For MoTeSe (single layer), the biaxial strain in its plane is sought that gives a film height of 3.42 Å, with a tolerance of 0.01 Å. All runs use r2SCAN in VASP 6.6.1. The available settings are limited to -2.4, -1.2, 0, +1.2 and +2.4 %, and each run uses one of these.

The first run is made at 0 % and gives 3.45 Å. With the result above the target and only one point available, a probe at -1.2 % follows and yields 3.48 Å. On a linear estimate the target lies at about +1.2 %. Of the settings available, +1.2 % is nearest. It gives 3.42 Å. The result agrees with the target of 3.42 Å to within the tolerance, so the search is complete after three runs.

For reference, the complete set of runs is given below in the order of execution.

```
strain (%)  height (Å)
0                 3.45
-1.2              3.48
1.2               3.42
```